Our question concerns AlSb (wurtzite): for which biaxial strain in the (11-20) plane is its volume per atom equal to 30.430 Å³, within a tolerance of 0.030 Å³? We answer it by calculation, using VASP 6.6.1 with PBE. It should be kept in mind that runs are possible at -0.5, 0, +0.5 and +1 % and at no other settings.

A first calculation is made at 0 %. The result is 30.239 Å³.

The value so far is too low. We know that stretching a crystal usually gives it more volume, so the next setting to try is +0.5 %. It gives 30.451 Å³.

This is within the tolerance of the target, so the search ends here after two runs.